Which strain along [0001] under uniaxial stress gives CaZn2P2 (P-3m1) a band gap of 0.53 eV, within 0.01 eV, is the question here, and calculations with PBEsol in VASP settle it. We restrict the runs to -3, -2, -1 and 0 %, and no intermediate settings are computed.

A first run at -1 % returns 0.70 eV. This is too high, and a single run does not show which way to go, so a second run follows at -3 %. It gives 0.53 eV. This meets the target of 0.53 eV within the tolerance, so no further runs are needed.